Using GPAW 26.7.0 with PBEsol, we search for the thickness of a film with (110) faces that brings the work function of ZrHfC2 (P4/mmm) to 4.089 eV within 0.040 eV. Calculations are available only at 4.6, 7, 9.3 and 11.6 Å.

At 11.6 Å, the result is 4.205 eV.

The first run, at an extreme setting, gave a value too high, so only settings on one side remain. 7 Å is next and gives 3.895 eV.

Since the results at 7 Å and 11.6 Å enclose the target, we calculate at 9.3 Å and obtain 4.104 eV.

This is within tolerance, and the search ends.